# Biaxial strain in the (001) plane needed for a given mean nearest-neighbour distance in Ba2ZrSnO6 (P4/mmm)

This search varies the biaxial strain in the (001) plane for Ba2ZrSnO6 (P4/mmm). The target is a mean nearest-neighbour distance of 2.2772 Å, give or take 0.0010 Å. The calculations use PBE in the unnamed plane-wave code. Calculations can be done for -1.2, 0, +1.2 and +2.4 % and for no other setting.

The search begins with a run at 0 %, which gives 2.2641 Å.
The value so far is too low. We know that stretching a crystal usually moves its atoms apart. This points to +2.4 % as the next setting. It gives 2.2774 Å.
The result lies within the tolerance. No further runs are needed.